Question: which of 14 crystals that contain aluminium has a minimum direct gap of 4.31 eV, within 0.10 eV? The minimum direct gap is calculated with LDA in CP2K 2026.2, one candidate at a time. Earlier calculations give the mean nearest-neighbour distance of each candidate:

| candidate | structure | mean nearest-neighbour distance (Å) |
|---|---|---|
| GaAlN2 | P-4m2 | 1.89 |
| Al2Ga3N5 | R3m | 1.90 |
| AlB3As4 | Amm2 | 2.11 |
| Al4C3 | R-3m | 1.94 |
| AlGaSbAs | I2_12_12_1 | 2.49 |
| Al2O3 | Cmc2_1 | 1.71 |
| AlSe | Pnnm | 2.42 |
| Al2GaSb2As | Imm2 | 2.51 |
| AlGaCu2Se4 | I-4 | 2.38 |
| AlGaAg2S4 | I-4 | 2.31 |
| Al3AsP2 | P3m1 | 2.36 |
| Al3In2BN6 | P3m1 | 1.83 |
| AlGa2In3Se3S3 | Cm | 2.46 |
| Al2Ga3Sb5 | R3m | 2.63 |

In earlier results for crystals that contain aluminium, mean nearest-neighbour distances and minimum direct gaps mostly move in opposite directions. A larger mean nearest-neighbour distance thus suggests a smaller minimum direct gap.

The first candidate is Al3In2BN6. Its minimum direct gap comes out as 0.43 eV. The value falls short of the target, so the choice moves to a smaller mean nearest-neighbour distance. Al2O3 (1.71 Å) gives 4.32 eV. With this result the target 4.31 eV is met, and this crystal is the answer.